This workflow looks for the biaxial strain in the (001) plane that brings the volume per atom of ZrSi3O8 (P-4m2) to 20.19 Å³, allowing a deviation of 0.04 Å³, and answers the question with PET-OMAD-S+D3(BJ) calculations in UPET. Calculations are limited to a fixed set of settings, namely -3, -1.5, 0, +1.5 and +3 %.

Starting at -3 %, the workflow obtains 19.44 Å³. The latest result is too low. The next setting is taken from the side indicated by the fact that stretching a crystal usually gives it more volume, so the search proceeds to -1.5 %, where the value is 19.66 Å³. From the last two points, a linear estimate places the target at roughly +2.1 %. The run at +1.5 %, the closest setting on offer, returns 20.02 Å³. The linear estimate from the last two runs is about +2.9 %. Taking the nearest available setting, +3 %, the calculation gives 20.16 Å³. The value is close enough to the target, and the workflow ends the search at this point.